Finding a wanted minimum direct gap among crystals of space group P-6m2 that contain sulfur

Find one of 12 crystals of space group P-6m2 that contain sulfur whose minimum direct gap is 0.233 eV, within 0.050 eV. You compute the candidates one after another using r2SCAN+D3(BJ) in VASP 6.6.1. For each candidate we already know the formation energy from previous calculations, as the table shows.

| candidate | formation energy (eV/atom) |
|---|---|
| Al2SeS | -0.9222 |
| GaTlSeS | -0.4516 |
| GaHgSeS | -0.2931 |
| WSeS | -0.7840 |
| WMo2S6 | -1.0215 |
| Ga2SeS | -0.7398 |
| In2SeS | -0.6992 |
| Mo3SnS8 | -0.7725 |
| GaTlS2 | -0.4890 |
| GaInS2 | -0.7573 |
| WMoS4 | -1.0183 |
| Mo2Se3S | -0.8183 |

The choice follows a trend from earlier results for crystals of space group P-6m2 that contain sulfur. Where the formation energy is higher, the minimum direct gap is mostly smaller. You start with GaTlSeS, which gives 0.306 eV. The value is too high. Next is GaHgSeS, whose formation energy of -0.2931 eV/atom is higher, and the result is 0.212 eV. That matches the target of 0.233 eV, and the search ends after two runs.